Finding the share of Te replaced by Se that gives SnTe (rock salt) a chosen bulk modulus

For SnTe (rock salt), we search for the share of Te replaced by Se that gives a bulk modulus of 44.10 GPa, within 0.50 GPa, using PBE as implemented in VASP. We compute this quantity only at 0, 25, 50, 75 and 100 %.

The first run, at 75 %, gives 47.86 GPa. This lies above the target, and one point cannot show how the value changes, so a second run follows at 50 %. It gives 45.09 GPa.

We continue in the same direction to 0 %, because the last step did not go far enough, and obtain 40.83 GPa. With the target between the values at 0 % and 50 %, the next run goes to 25 %. It yields 42.69 GPa. No setting meets the tolerance. The target of 44.10 GPa lies between the results for the neighbouring settings 25 % and 50 %, but neither falls close enough. The closest is 50 %, with 45.09 GPa, and a straight line between the two results reaches the target at about 40 %.

For reference, the table below gives each run in chronological order.

| share replaced (%) | bulk modulus (GPa) |
|---|---|
| 75 | 47.86 |
| 50 | 45.09 |
| 0 | 40.83 |
| 25 | 42.69 |